We want to find the pressure at which Pb2SeS (P4/mmm) has a mean nearest-neighbour distance of 2.970 Å, to within 0.003 Å, using r2SCAN calculations in GPAW. Calculations are available only at the following settings: 0, 1, 3 and 4 GPa.

A first calculation at 0 GPa yields 3.035 Å. With the result too high, we can rely on a simple physical fact: pressure usually brings the atoms closer together. The setting that this suggests next is 3 GPa, and it gives 2.986 Å. From a linear estimate based on the last two runs, the target should be reached near 4.0 GPa. The closest setting we can use is 4 GPa, and it yields 2.972 Å. The result lies within the tolerance of the target value, so no further runs are needed.

Each run mentioned above appears in the table that follows, listed in the sequence in which it was made.

| pressure (GPa) | mean nearest-neighbour distance (Å) |
|---|---|
| 0 | 3.035 |
| 3 | 2.986 |
| 4 | 2.972 |